For ZrTi2TaSi4 (Pmmm), the biaxial strain in the (100) plane was sought at which the mean nearest-neighbour distance equals 2.6159 Å, within 0.0005 Å. The answer was obtained from PET-OMAD-S calculations in UPET 0.3.1. Calculations are restricted to the settings -3.6, -2.4, -1.2 and 0 %, and no others can be run.

First, a run at −1.2 % was made, giving 2.6125 Å.

Too low a value was obtained, and one run does not show which way to go. A second run at 0 % gave 2.6122 Å.

This moved away from the target, and the next run was made on the other side, at −2.4 %. It gave 2.6158 Å.

The tolerance is met by this value, so the search was concluded.